Candidates: 10 crystals of three elements. Wanted: a minimum direct gap of 4.74 eV, tolerance 0.20 eV. The minimum direct gap is computed candidate by candidate with B3LYP in VASP 6.6.1. Before these calculations, the geometries were relaxed with PBE. The mean atomic mass is already known for every candidate:

| candidate | structure | mean atomic mass (u) |
|---|---|---|
| GaInN2 | P-4m2 | 53 |
| In5As2P3 | I-4m2 | 82 |
| GaIn3As4 | P-43m | 89 |
| Ge2TeSe | R-3m | 88 |
| ZrTiS4 | P4/nbm | 45 |
| In2Si2O7 | C2/m | 36 |
| AlIn5N6 | P3m1 | 57 |
| GaInP2 | P-4m2 | 62 |
| Al3As2P | P3m1 | 44 |
| BPO4 | P3_121 | 18 |

Guide for this search: among crystals of three elements, those with a higher mean atomic mass mostly have a smaller minimum direct gap. This comes from earlier results. The search starts with In5As2P3, which gives 0.70 eV. Too low. So the next pick has a lower mean atomic mass. ZrTiS4, with 45 u, gives 1.60 eV. The result is below the target. BPO4 has a lower mean atomic mass (18 u) and is tried next. It gives 9.46 eV. The two latest results on a straight line point to a mean atomic mass near 34 u. Of the remaining crystals, In2Si2O7 is closest, with 36 u. It gives 4.76 eV. The target was 4.74 eV. This crystal meets it. No further candidates are needed.